## Identification of a crystal with a prescribed density among crystals that contain oxygen

Calculations with PBE in VASP 6.6.1 are performed on one candidate at a time to find which of 8 crystals that contain oxygen has a density of 5.6 g/cm³, within 0.2 g/cm³. The mean atomic mass is already known for each candidate and is listed in the following table.

```
candidate  structure  mean atomic mass (u)
LaRuPO        P4/nmm                 71.74
BiO           P6/mmm                112.49
BO              Fmm2                 13.40
Sn2PbO3         Pmmn                 82.10
TeO4           Im-3m                 38.32
K3AlO2         P-6m2                 29.38
Ga2Ge2O3        Cmm2                 47.53
ZrSi3O8           C2                 25.29
```

Earlier results for crystals that contain oxygen show that those with a higher mean atomic mass mostly have a higher density. This trend was used to guide the choice of candidates. Calculation of BiO as the first candidate yields 8.0 g/cm³. The result lies above the target. Accordingly, Sn2PbO3, whose mean atomic mass of 82.10 u is lower, is calculated next and gives 6.9 g/cm³. Linear estimation based on the previous two results points to a mean atomic mass of about 46.18 u. Accordingly, Ga2Ge2O3, with 47.53 u, is calculated next, giving 5.4 g/cm³. This crystal is therefore the one that was sought, and the search was concluded after three runs.